Our aim is a pressure of 9.1 GPa for Bi (fcc), within 0.8 GPa, by choosing the volume per atom. We find the right setting through r2SCAN calculations done with VASP. We are restricted here to a fixed set of settings, namely 27.63, 28.886, 30.141, 31.116, 31.384, 31.397, 32.654, 33.91, 35.165 and 36.087 Å³.

Our starting point is 35.165 Å³. There the result is −5.0 GPa. The result is too low. Physics helps with the next choice here: a smaller volume means a higher pressure. Following this, we move to 31.384 Å³, which gives 0.0 GPa. We moved in the right direction but did not go far enough. The next run is at 31.116 Å³, further on, and gives 0.1 GPa. That step helped, though not enough, so we continue to 30.141 Å³. The result there is 2.2 GPa. Fitting a straight line to the last two points, we expect the target at roughly 26.937 Å³. The closest available choice, 27.63 Å³, yields 9.2 GPa. With this, the target of 9.1 GPa is met within the tolerance, and we stop.